We looked among 14 crystals that contain tantalum for one whose volume per atom came to 16.5 Å³, within 0.2 Å³, calculating one candidate after another with r2SCAN+SOC in the unnamed code.

Each candidate's mean atomic mass was already available and is listed below.

| candidate | structure | mean atomic mass (u) |
|---|---|---|
| TaWGe | P4/nmm | 145.81 |
| TaN | P-62m | 97.48 |
| TaNb2W5 | I4/mmm | 160.75 |
| Hf2TaN | Cmmm | 137.98 |
| HfTaMoC3 | Imm2 | 81.90 |
| TaNbCN | R3m | 74.97 |
| Ti7TaC4 | R3m | 47.01 |
| Ta2C | Fd-3m | 124.64 |
| TaNbN2 | Pmm2 | 75.47 |
| TaVC2 | P4/mmm | 63.98 |
| TaVN2 | P-6 | 64.98 |
| Zr3Ta5N8 | Amm2 | 80.65 |
| TaInS2 | P-6m2 | 89.97 |
| LuTaN2 | P6_3/mmc | 95.98 |

This rule held for crystals that contain tantalum in earlier results: those with a higher mean atomic mass mostly had a larger volume per atom. It shaped the order of the search.

TaN was calculated first. Its volume per atom came to 11.3 Å³.

That was too low, so the next candidate had a higher mean atomic mass: TaWGe, with 145.81 u. It gave 16.4 Å³.

This was the crystal in question, since its value lay within the tolerance of the target.